At which strain along [0001] under uniaxial stress does the uniaxial stress of SiGe3 (P-6m2) reach −1.66 GPa, within 0.30 GPa? We answer this with calculations using PBEsol in GPAW. Runs are available at -2, -1, +1 and +2 % and at no other settings.

To begin, we try −2 %. The result is −3.30 GPa.

A value that is too low can be corrected with some basic physics: more stretching needs more tensile stress. So we move to −1 %. This gives −1.62 GPa.

This lies within the tolerance, so we are done.

Exactly −1.66 GPa would come at roughly −1.02 %, as interpolation between the runs shows.